We look for a crystal among 11 crystals that contain oxygen with a volume per atom of 17.1 Å³, to within 0.4 Å³. Each run covers one candidate, with rVV10 in Quantum ESPRESSO. The candidates and their known mean atomic masses are listed below.

```
candidate	structure	mean atomic mass (u)
Nb2O5	C2/m	38.0
CsO2	I4/mmm	55.0
H5C4SNO4	P-1	10.9
PbO	Pbcm	111.6
ZnWO4	P2/c	52.2
ZnPbO2	P4mm	76.1
MgCdO2	P4/mmm	42.2
CuSnO2	P4mm	53.6
HfSnO4	Cmmm	60.2
SnSiO4	Cmmm	35.1
TiWO5	I4mm	44.5
```

For crystals that contain oxygen, earlier results link a higher mean atomic mass mostly to a larger volume per atom. The next candidate is chosen accordingly. CsO2 comes first and gives 22.6 Å³. Since the value is too high, we pick H5C4SNO4, whose mean atomic mass is lower at 10.9 u. The result is 9.8 Å³. A linear estimate from the last two results places the target near a mean atomic mass of 36.1 u. The closest remaining candidate is SnSiO4, at 35.1 u, which gives 10.3 Å³. This is too low, so next is a crystal with a higher mean atomic mass: CuSnO2, with 53.6 u. It gives 15.7 Å³. With all four runs done, the search has not reached its target of 17.1 Å³. The mean atomic mass sought should fall between 53.6 u and 55.0 u, as the results and the search rule indicate, but the untried candidates all lie outside that range. The closest value, 15.7 Å³, belongs to CuSnO2.